# Finding the pressure at which In3Au2Pd (R3m) reaches a target mean nearest-neighbour distance

Using PBE in the unnamed code, we look for the pressure that brings the mean nearest-neighbour distance of In3Au2Pd (R3m) to 2.739 Å, within 0.003 Å. What we have to work with is a fixed set of settings, namely 0, 2, 4 and 8 GPa.

First we try 0 GPa. That gives 2.761 Å. The value so far is too high, and since pressure usually brings the atoms closer together, the next setting to try is 4 GPa, which gives 2.723 Å. A straight line through the last two runs reaches the target at about 2.3 GPa. The nearest setting we can use is 2 GPa, and it gives 2.741 Å. That is within the tolerance of the target, so the search stops here.